Which biaxial strain in its plane brings the mean nearest-neighbour distance of CdCl2 (single layer) to 2.6003 Å, within 0.0008 Å, can be answered with LDA calculations in GPAW, and that is what was done here. Runs are only possible at -0.8, 0, +0.8 and +1.6 %, so the answer has to come from one of those settings.

The search begins at 0 %, which gives 2.5898 Å. The value so far is too low, and since stretching a crystal usually moves its atoms apart, the next setting to try is +1.6 %, which gives 2.6007 Å. The result is within the tolerance, which ends the search after two runs.